**A target surface energy among films with (10-10) faces**

Which of 10 films with (10-10) faces has a surface energy of 1.801 J/m², within 0.060 J/m²? We compute the surface energy one candidate at a time with PET-OMat-S+D3(BJ) in UPET 0.3.1. Each candidate's mean nearest-neighbour distance, from earlier calculations:

\begin{tabular}{lrrr}
\hline
candidate & crystal structure & film & mean nearest-neighbour distance (Å) \\
\hline
BaLiBi(10-10) & P-62m & 21.8 Å & 3.243 \\
AlN(10-10) & P6\_3/mmc & 17.2 Å & 1.893 \\
Zn2SeS(10-10) & P6\_3mc & 6.8 Å & 2.303 \\
NbGaC2(10-10) & P6\_3mc & 14.9 Å & 1.992 \\
GaAs(10-10) & wurtzite & 6.9 Å & 2.422 \\
CdTe(10-10) & wurtzite & 15.9 Å & 2.798 \\
Sc2Al3InN6(10-10) & P31m & 9.8 Å & 1.916 \\
AlAs(10-10) & wurtzite & 10.4 Å & 2.424 \\
Al6SbAs5(10-10) & P31m & 6.1 Å & 2.454 \\
Cd6Te5Se(10-10) & P31m & 6.9 Å & 2.751 \\
\hline
\end{tabular}

Among films with (10-10) faces, a larger mean nearest-neighbour distance has mostly gone with a lower surface energy in earlier results. The choice follows this.

The first candidate is Zn2SeS(10-10), with a surface energy of 0.641 J/m².

Below the target, hence AlN(10-10) next, whose mean nearest-neighbour distance of 1.893 Å is smaller. Result: 2.329 J/m².

A linear estimate from the last two results points to a mean nearest-neighbour distance near 2.021 Å, so we take NbGaC2(10-10) (1.992 Å), the nearest remaining, and get 1.820 J/m².

That matches 1.801 J/m² within tolerance, and this crystal is the one looked for, found after three runs.